We search for the share of O replaced by S at which the volume per atom of SrO (rock salt) reaches 17.37 Å³ within 0.50 Å³, computing each run with PBE in VASP 6.6.1. The setup permits runs at 0, 25, 50, 75 and 100 %. No intermediate or further settings enter the calculation.

Starting at 50 %, we find 23.38 Å³. This is too high, and one run does not show which way to go, so we make a second run at 25 %. It gives 20.68 Å³. The direction is right and the step too small. We run next at 0 %, which yields 17.63 Å³. This lies within the tolerance, and the search ends after three runs.